To find the biaxial strain in the (110) plane at which TlPd3 (I4/mmm) attains a volume per atom of 16.31 Å³, within 0.01 Å³, we performed a series of MS2 calculations with VASP. Since runs are possible only at 0, +0.5, +1 and +1.5 %, the answer is restricted to these values.

Starting at +0.5 %, we obtain 16.24 Å³. It is known that stretching a crystal usually gives it more volume. As the current result was too low, this pointed to +1 % as the next setting, and the run there gave 16.31 Å³. This value lies within the tolerance, so the search was complete after two runs.